One at a time, 9 films with (11-20) faces are calculated with HSE06@PBE in GPAW 26.7.0 until one gives an ionisation energy of 6.14 eV within 0.10 eV. Geometry relaxation had been carried out with PBE before these calculations.

The table below lists the band gap of each candidate, known from earlier calculations.

| candidate | crystal structure | film | band gap (eV) |
|---|---|---|---|
| Al2SbP(11-20) | R3m | 8.3 Å | 1.522 |
| Mg2SeS(11-20) | P3m1 | 12.5 Å | 3.896 |
| Ge2SnTe2Se(11-20) | P3m1 | 8.5 Å | 1.076 |
| HgAs2O6(11-20) | P-31m | 5.0 Å | 4.274 |
| CaHCl(11-20) | P6_3/mmc | 3.8 Å | 4.612 |
| Li2WGeO6(11-20) | R-3 | 7.6 Å | 3.733 |
| Al2CS(11-20) | R3m | 13.8 Å | 1.694 |
| BP(11-20) | wurtzite | 8.0 Å | 1.919 |
| MgZnO2(11-20) | P3m1 | 8.2 Å | 3.789 |

Among films with (11-20) faces, a larger band gap has mostly gone with a higher ionisation energy in earlier results. The choice of candidates follows this trend. We begin with CaHCl(11-20), obtaining 6.39 eV. A smaller band gap is needed, and HgAs2O6(11-20) (4.274 eV) is calculated next, returning 8.66 eV. The result for HgAs2O6(11-20) moved away from the target, against the rule of thumb, so band gap is not the only factor. The search continues. Next is Al2CS(11-20), whose band gap of 1.694 eV is smaller. Its result is 5.28 eV. Since the value is too low, BP(11-20) is tried next, having a larger band gap of 1.919 eV. It yields 6.13 eV. Matching the target of 6.14 eV, this crystal is the one sought, found after four runs.